Calculations with PBEsol in Quantum ESPRESSO 7.5 are used to find the pressure at which ZrC (rock salt) has a mean nearest-neighbour distance of 2.318 Å, to within 0.003 Å. No settings other than 0, 5, 10, 15 and 20 GPa were considered in the runs.

A first run at 20 GPa gives 2.278 Å. So far the value is too low. 15 GPa is tried next, since pressure usually brings the atoms closer together. It gives 2.290 Å. Linear estimation from the last two results gives about 3.3 GPa. At 5 GPa, the nearest setting available, 2.318 Å is obtained. With 2.318 Å at 5 GPa, the target is reached, and the search is completed after three runs.